We search 10 point defects in crystals that contain nitrogen for a maximum gap near the Fermi level of 2.63 eV, with a tolerance of 0.07 eV. Candidates are calculated one by one using PBEsol in VASP 6.6.1.

For each candidate the distance to the site's neighbours is already known from previous calculations, as shown below.

\begin{tabular}{lrrr}
\hline
candidate & crystal structure & defect & mean distance to neighbours (Å) \\
\hline
CsCSN & Pnma & 12.5\% B & 1.3164 \\
ZrNCl & – & Se-doped, sheet, cell of 24 atoms & 2.9905 \\
NaNO3 & R-3c & 25\% Si & 1.5734 \\
Al5GaN6 & P31m & Si-doped, cell of 36 atoms & 2.2569 \\
GaN & wurtzite & Sn-doped, cell of 36 atoms & 2.0869 \\
La2Si3N4O3 & P-42\_1m & 16.7\% B & 1.5912 \\
AlGaInN3 & P3m1 & Zn-doped, cell of 24 atoms & 2.0359 \\
GaAl3N4 & P3m1 & C-doped, +3\% biaxial strain in the (0001) plane, cell of 32 atoms & 1.9784 \\
SiGe2Sn3N8 & C2/m & Ga-doped, cell of 28 atoms & 2.0609 \\
AlBN2 & R3m & Ge-doped, cell of 28 atoms & 1.8358 \\
\hline
\end{tabular}

For point defects in crystals that contain nitrogen, earlier results link a larger distance to the site's neighbours to a smaller maximum gap near the Fermi level in most cases. The choice of candidates follows this rule.

First we calculate CsCSN with 12.5% B: the maximum gap near the Fermi level is 3.75 eV. The result exceeds the target. We pick a crystal with a larger distance to the site's neighbours, Ge-doped AlBN2 at 1.8358 Å, and obtain 2.87 eV. The last two results, joined by a straight line, point to a distance to the site's neighbours near 1.9775 Å. Running C-doped GaAl3N4, whose distance to the site's neighbours of 1.9784 Å is the nearest among those left, gives 2.59 eV. This crystal is the one that was looked for, and the search ends.